## Locating, among crystals that contain aluminium, a crystal of given shear modulus

Which of 12 crystals that contain aluminium reaches a shear modulus of 72 GPa, within 2 GPa? To answer this, I computed the shear modulus of one candidate at a time with r2SCAN in VASP 6.6.1.

The following table gives the previously calculated volume per atom for each candidate.

```
candidate     structure  volume per atom (Å³)
Al3AsP2            P3m1                21.249
AlGaBiAs     I2_12_12_1                27.018
Sc3AlO            Pm-3m                16.813
Al3SbAs2          I-4m2                24.968
CaAl2       cubic Laves                21.224
VAlFe2          Heusler                11.319
AlIn2Sb3          I-4m2                33.200
Al4SbAs3          P-43m                24.440
Al2PN             P-4m2                14.761
HfAl3        Cu3Au type                16.719
BaAl2       cubic Laves                25.576
AlCd2AgTe4        I-42m                32.926
```

For crystals that contain aluminium, previous results indicate that the shear modulus is mostly lower when the volume per atom is larger. This guided my selection. I began with Al4SbAs3 and found a shear modulus of 41 GPa. The result lies below the target, which calls for a smaller volume per atom. I took Sc3AlO, at 16.813 Å³, and its calculation gave 69 GPa. A straight line through the last two results puts the target at a volume per atom of about 15.996 Å³. Of the remaining candidates, HfAl3 comes closest, at 16.719 Å³, and it gave 73 GPa. With this result inside the tolerance, I identified this crystal as the one sought.